# Finding a crystal of chosen maximum zone-centre phonon frequency without LO shift among crystals that contain cadmium

Among 11 crystals that contain cadmium, the task is to find a crystal whose maximum zone-centre phonon frequency without LO shift is 838.8 cm⁻¹ to within 30.0 cm⁻¹. The maximum zone-centre phonon frequency without LO shift is calculated with MACE-MPA-0, in MACE, candidate by candidate.

Below is the mean nearest-neighbour distance of each candidate, taken from earlier calculations.

| candidate | structure | mean nearest-neighbour distance (Å) |
|---|---|---|
| ZnCdTe2 | R3m | 2.7423 |
| ZnCdSn4O10 | Amm2 | 2.0509 |
| GaCd2CuSe4 | Cm | 2.5082 |
| La2CdGeO6 | P4/mmm | 2.1175 |
| ZnCdW2O8 | P2 | 1.9352 |
| Cd5HgTe6 | P3m1 | 2.8789 |
| Zn2CdTeS2 | Imm2 | 2.4654 |
| ZnCdSnO3 | Imm2 | 2.1441 |
| MgSc4CdO8 | F-43m | 2.1021 |
| CdSe | rock salt | 2.8711 |
| ZnCd2SnO4 | P3m1 | 2.1526 |

In crystals that contain cadmium, as earlier results show, a lower maximum zone-centre phonon frequency without LO shift mostly accompanies a larger mean nearest-neighbour distance. The search uses this as a guide.

The search starts with ZnCdSnO3, which gives 409.1 cm⁻¹.

Below target. Next is ZnCdW2O8, whose mean nearest-neighbour distance is smaller, at 1.9352 Å. It returns 843.9 cm⁻¹.

The result is close enough to the target, and the search among crystals stops here.